The search covered 11 crystals that contain rubidium, and the aim was an electronic permittivity of 5.392, within 0.100. The electronic permittivity was obtained for each candidate in turn with PBEsol in VASP 6.6.1.

The band gap of each candidate was known from earlier calculations and is listed in the following table.

```
candidate           structure  band gap (eV)
CsRbAg4I6                Amm2           2.16
CsRbO            half-Heusler           1.60
RbO                     P-62m           2.00
Cs3RbBr4                Im-3m           4.18
Rb2PdC2                 P-3m1           1.49
CsRbLiInCl6             F-43m           2.91
Rb4I3Br                 Pm-3m           3.85
Rb3KH4                  Pm-3m           2.39
Rb2Ca2SbAs               P4mm           1.47
RbK3Na4Te4              P-43m           2.00
RbTaO3       cubic perovskite           2.00
```

For crystals that contain rubidium, earlier work had found that the electronic permittivity tended to be lower when the band gap was larger. This served as a guide in choosing candidates.

1. The first candidate was Rb4I3Br, whose electronic permittivity came out at 2.791.
2. The result fell short of the target, and a candidate with a smaller band gap was chosen, RbO at 2.00 eV. This gave 2.845.
3. Too low a value led to Rb2Ca2SbAs, whose band gap of 1.47 eV was smaller. The calculation gave 6.154.
4. A straight line through the two most recent results met the target at a band gap of about 1.59 eV. Since CsRbO came nearest with 1.60 eV, it was taken next and gave 4.056.
5. This was too low, so a crystal with a smaller band gap was taken next: Rb2PdC2, whose band gap was 1.49 eV. It gave 5.422.

This crystal was therefore the one sought, and the search ended after five runs.